The aim was to find the strain along [100] under uniaxial stress at which NbWO4 (Cmmm) attained a volume per atom of 11.44 Å³ within 0.01 Å³. Calculations were performed with PBEsol in VASP. Only the settings -1.5, -0.75, 0, +0.75 and +1.5 % were available for the calculations.

A first calculation was performed at -1.5 % and yielded 11.23 Å³. Because stretching a crystal usually gives it more volume and the last result was too low, the search proceeded to -0.75 %. This run gave 11.28 Å³. Drawing a straight line through the last two points gave an estimate of about +1.65 %. The nearest available setting was +1.5 %, which gave 11.44 Å³. This value fell within the tolerance, so the search was concluded after three runs.